### Finding the share of Al replaced by Cd at which Al3Ni (R-3m) reaches a target lattice parameter c

The lattice parameter c of Al3Ni (R-3m) should come to 24.6392 Å, within 0.0400 Å. Calculations in VASP 6.6.1 with PBE show at which share of Al replaced by Cd this happens. Runs are possible only at 0, 3.7, 8.33 and 16.67 %.

At 16.67 %, the first result is 25.4687 Å. The first run uses the setting at one end of the range and gives a value that is too high. Only settings on one side remain, so 8.33 % comes next. It gives 25.1248 Å. The change points the right way but falls short. We continue to 3.7 % and get 24.8594 Å. The last step went the right way but not far enough, so the next run goes on to 0 %. It gives 24.6373 Å. The value falls within the tolerance. No further run is needed.